Sought: the biaxial strain in the (010) plane that gives Hf2Ti2VSi3 (Pm) a density of 7.278 g/cm³ ± 0.010 g/cm³. Method: PET-OMat-S. Program: UPET. Calculations are available only at -1.5, -0.75, 0, +0.75 and +1.5 %.

At 0 %, the calculation yields 7.381 g/cm³. It is known that stretching a crystal usually lowers its density. As the value so far is too high, the search continued with +0.75 %. The result was 7.328 g/cm³.

A straight line through the last two runs reaches the target at about +1.46 %. The nearest available setting is +1.5 %, which gives 7.279 g/cm³. The deviation from the target 7.278 g/cm³ is within the tolerance, so the search stops here.